At which biaxial strain in the (0001) plane does the mean nearest-neighbour distance of ScGa2InO6 (R3) reach 1.991 Å, within 0.001 Å? Calculations with MACE-MPA-0 in MACE 0.3.16 answer this. The available settings are limited to 0, +0.8, +1.6 and +2.4 %.

The search starts at 0 %, which gives 1.983 Å. So far the value was too low. The next setting, +0.8 %, lies on the side indicated by the fact that stretching a crystal usually moves its atoms apart. Its result was 1.991 Å. This meets the target of 1.991 Å within the tolerance, and the search stops after two runs.